### Finding the pressure at which LiNb2AlO6 (Pmm2) reaches the wanted density

The question is at which pressure the density of LiNb2AlO6 (Pmm2) reaches 4.901 g/cm³, within 0.020 g/cm³. I answer it with PBEsol calculations in VASP. The available runs cover 0, 2, 4, 6 and 8 GPa, with nothing in between.

The first result, at 0 GPa, is 4.588 g/cm³.

The value so far is too low. Since pressure raises the density, I move to 4 GPa, which gives 4.758 g/cm³.

Going by a straight line through the last two points, the target lies at about 7.4 GPa. So I take 8 GPa, the nearest setting, which gives 4.914 g/cm³.

This meets the target 4.901 g/cm³ within the tolerance, so no further runs are needed.